We search 10 crystals that contain carbon for one with an electronic permittivity of 3.6, within 0.3, and calculate the electronic permittivity with r2SCAN in the unnamed plane-wave code for one candidate at a time. Before these calculations, PBEsol relaxes all crystal structures.

The table shows the band gap of every candidate, taken from earlier calculations.

| candidate | structure | band gap (eV) |
|---|---|---|
| SiC | wurtzite | 2.658 |
| GaInC3N6 | R3c | 2.478 |
| Ga2C3N6 | R-3c | 2.256 |
| HfSiC2 | P6_3mc | 1.297 |
| SiC | P3m1 | 2.372 |
| BC2N | P222_1 | 2.468 |
| SiC | zinc blende | 1.720 |
| Si2SnC3 | Imm2 | 1.402 |
| In2C3N6 | R-3c | 2.618 |
| Ti2Si3C5 | P3m1 | 1.454 |

The search relies on earlier results for crystals that contain carbon, in which a larger band gap mostly comes with a lower electronic permittivity.

The first candidate is HfSiC2, and its electronic permittivity comes out at 11.0. We are above the target and move to a larger band gap: In2C3N6, at 2.618 eV, yields 3.8. The result for In2C3N6, 3.8, meets the target of 3.6, so we stop here.